**A crystal with a set Young's modulus, sought among crystals of space group C2/m**

Target: a Young's modulus of 86 GPa, within 8 GPa, among 10 crystals of space group C2/m. Each candidate is calculated in turn with PET-OMAD-S in UPET 0.3.1. Values of formation energy from earlier calculations are given for each candidate in the table below.

| candidate | formation energy (eV/atom) |
|---|---|
| BaSrMg4Sb4 | -0.77 |
| Y9ScIn2N12 | -1.55 |
| YAlInN3 | -0.83 |
| Hf2Ru5N7 | -0.22 |
| Hf4Ti3N7 | -1.93 |
| SrCaCd4P4 | -0.60 |
| CdPb5S6 | -0.54 |
| Na4AlAgSn2 | -0.13 |
| Zr4ZnPt | -0.46 |
| Hf6Al2CN | -0.84 |

Previous results for crystals of space group C2/m indicate that a higher formation energy mostly comes with a lower Young's modulus. Candidates were chosen with this in mind. CdPb5S6 is calculated first. Its Young's modulus comes out as 62 GPa. The value lies below the target. A lower formation energy is therefore sought, and SrCaCd4P4, at -0.60 eV/atom, gives 86 GPa. This crystal is the one sought, and the search ends.